Search among crystals that contain tellurium for a wanted minimum direct gap

Of 16 crystals that contain tellurium, which reaches a minimum direct gap of 2.6 eV (tolerance 0.1 eV)? Each candidate is calculated in turn with HSEsol in the unnamed plane-wave code. Before these calculations, each structure was relaxed with PBE+D3(BJ).

Each candidate's mean atomic mass is already available:

```
candidate    structure  mean atomic mass (u)
MoTeS              R3m                    85
Bi2Te3            R-3m                   160
Ga3In3TeSe5         Cm                    90
Bi3SbTe6            Pm                   151
Mo2TeS3           P3m1                    69
BiSbTe2Se          R3m                   133
Sb2Te2S            R3m                   106
CrTeO6              Pm                    34
In8Te2Se3S3       P3m1                    94
Al8Te2Se3S3       P3m1                    50
WTeS            P6_3mc                   114
W2TeS3            P3m1                    99
WTeS               R3m                   114
MoTeS           P6_3mc                    85
InTe               R3m                   121
Ga8Te2Se3S3       P3m1                    72
```

For crystals that contain tellurium, mean atomic mass and minimum direct gap have mostly moved in opposite directions in earlier results: a higher mean atomic mass, a smaller minimum direct gap. Candidates are picked accordingly.

1. Run 1: Bi3SbTe6. Result 0.5 eV.
2. Being below the target, this result points to a crystal with a lower mean atomic mass. Al8Te2Se3S3, whose mean atomic mass is 50 u, gives 2.0 eV.
3. A lower mean atomic mass should raise the result. Candidate CrTeO6 (34 u) gives 2.6 eV.

This crystal is the one sought. Search complete.